The mean nearest-neighbour distance of Ca4Cd4As3PCl4 (P-6m2) is to be brought to 2.6752 Å, within 0.0020 Å. The required biaxial strain in the (0001) plane is found by runs with PBE, done in GPAW. Available settings: -0.5, 0, +0.5 and +1 %. No other settings can be run.

At 0 %, a first value of 2.6896 Å is obtained. The present value is too high. The side to search is set by a known relation: stretching a crystal usually moves its atoms apart. Accordingly -0.5 % is used. It yields 2.6765 Å. The tolerance is met, so no further runs are needed.